Finding the thickness of a film with (10-10) faces that gives AlN (wurtzite) a set electron affinity

Task: find the thickness of a film with (10-10) faces at which the electron affinity of AlN (wurtzite) reaches 2.58 eV within 0.01 eV, using HSE06@PBE calculations in GPAW. All structures had been relaxed with PBEsol first. Only the settings 5.4, 8.1, 10.8 and 13.5 Å are available for runs.

The first run, at 10.8 Å, gives 2.64 eV. Too high, but which way to go is not yet known. At 5.4 Å: 2.79 eV.

Wrong direction, so the next run goes to the other side, at 13.5 Å: 2.58 eV. The target of 2.58 eV is met within the tolerance, and the search stops here.